### Selecting from crystals that contain niobium by band gap

Using PBEsol+DMFT in w2dynamics, the band gap is calculated for candidates from 8 crystals that contain niobium in turn until one lies within 0.07 eV of 2.46 eV. Geometries come from a prior relaxation with HSE06. DMFT describes the paramagnet at 600 K.

For each candidate, the mean atomic mass is available in advance:

| candidate | mean atomic mass (u) |
|---|---|
| LiNbO3 (R3c) | 30 |
| CaNbNO2 (P4mm) | 36 |
| BaNbNO2 (P4mm) | 55 |
| NbCoGe (half-Heusler) | 75 |
| NbCoSi (half-Heusler) | 60 |
| La2TaNbS8 (C2) | 67 |
| Li2TaNbSe6 (R3) | 76 |
| SrNbNO2 (P4mm) | 45 |

The candidates are crystals that contain niobium. For such crystals that contain niobium, earlier results link a higher mean atomic mass with a smaller band gap in most cases. The choice relies on this link.

The search starts with LiNbO3, which gives 4.89 eV. Above target. Next is NbCoSi, chosen for its higher mean atomic mass (60 u), with the result 0.82 eV. Fitting a straight line to the last two points gives a target mean atomic mass near 48 u. SrNbNO2, with 45 u, is the nearest candidate left and gives 2.39 eV. This crystal is the one that was looked for, and the search ends here.